Setting the minimum direct gap of Zn4TeSe2S (Cm) by adjusting the strain along [010] under uniaxial stress

Using r2SCAN in GPAW, we look for the strain along [010] under uniaxial stress that brings the minimum direct gap of Zn4TeSe2S (Cm) to 1.47 eV, within 0.01 eV. We can run calculations at -2.4, -1.2, 0, +1.2 and +2.4 % and at no other settings.

The search begins with a run at 0 %, giving 1.41 eV. That falls short of the target. To find out which way to go, we add a run at +2.4 %, and it gives 1.51 eV. From a straight line through the last two runs, the target should lie near +1.4 %. A run at +1.2 %, the nearest setting on offer, gives 1.47 eV. This meets the target of 1.47 eV within the tolerance, so no further runs are needed.